## Selecting one of the films that contain tellurium by its ionisation energy

The search covers 16 films that contain tellurium. The goal is an ionisation energy of 4.741 eV, within 0.050 eV. Each candidate is calculated in turn with r2SCAN in the unnamed plane-wave code.

Earlier calculations give the mean nearest-neighbour distance for each candidate. They are listed below.

```
candidate,crystal structure,film,mean nearest-neighbour distance (Å)
Sc2Ge2Te4Se(010),Cm,5.8 Å,2.69
Zn3Cd3TeSe3S2(10-10),P31m,18.9 Å,2.44
InMo3Te3(0001),P6_3/m,9.2 Å,2.76
Ag2GeTeS2(100),Imm2,4.1 Å,2.31
ZnCd4Te4Se(100),I-4m2,4.5 Å,2.66
Ag2SnTe2Se(010),Cmc2_1,6.7 Å,2.68
SrCaTe2(110),P4/mmm,16.2 Å,3.22
MgZn2Cd2Te5(11-20),R3m,6.7 Å,2.68
Sn2Te5(100),C2/m,5.8 Å,2.83
Sr5TeSe4(001),I4/m,12.6 Å,3.12
Cd5TeSeS3(11-20),R3m,6.4 Å,2.54
MgHgTe2(11-20),R3m,4.6 Å,2.74
SnPbTeS(11-20),R3m,8.8 Å,2.74
Zn4CdTeSe4(11-20),R3m,8.2 Å,2.45
Mg2CdHgTe4(11-20),P3m1,9.2 Å,2.76
Zn4BeTe2Se3(100),Imm2,8.1 Å,2.40
```

Earlier results on films that contain tellurium give a trend. Where the mean nearest-neighbour distance is larger, the ionisation energy is mostly lower. The choice of candidate follows it.

1. The first candidate is Zn4BeTe2Se3(100). Its ionisation energy comes out at 5.553 eV.
2. The result is above the target, so a crystal with a larger mean nearest-neighbour distance comes next. This is Sn2Te5(100), with 2.83 Å. Its result is 4.829 eV.
3. Since this exceeds the target, the search moves to a larger mean nearest-neighbour distance. Sr5TeSe4(001) has 3.12 Å and gives 4.745 eV.

This is the crystal sought. The search took three runs.